### Dependence of the lattice parameter a of CoSi (P2_13) on the pressure

The aim is to find the pressure at which the lattice parameter a of CoSi (P2_13) reaches 4.306 Å, within 0.004 Å. Calculations with PET-MAD-S 1.6 in UPET 0.3.1 are used to answer this. Calculations are available only at the settings 0, 4, 8 and 12 GPa.

Starting at 0 GPa, the calculation produces 4.378 Å.

The value so far is too high. Since pressure usually shortens the lattice parameters, the next run used 8 GPa, which gave 4.328 Å.

A straight line fitted to the previous two runs crosses the target at about 11.5 GPa. The next calculation uses the closest available setting, 12 GPa, and yields 4.306 Å.

That result is within the tolerance, and the search is complete after three runs.